Finding the share of In replaced by Au that gives In2O3 (R-3c) the wanted lattice parameter a

For In2O3 (R-3c), the share of In replaced by Au is varied until the lattice parameter a is 5.5126 Å within 0.0010 Å. Each run is an N12 calculation in VASP. We can run at 0, 3.57, 6.25 and 25 %, nothing in between.

Run one is at 3.57 % and gives 5.4896 Å. Too low. With one point the direction is unknown, so the next run is at 0 %, giving 5.4861 Å. Following a straight line through the last two runs, about 27.0 % should hit the target. At 25 %, the nearest setting available, the result is 5.5127 Å. The search ends with this run, as the result lies within the tolerance.

All runs above, in order of execution:

```
share replaced (%)   a (Å)
3.57                5.4896
0                   5.4861
25                  5.5127
```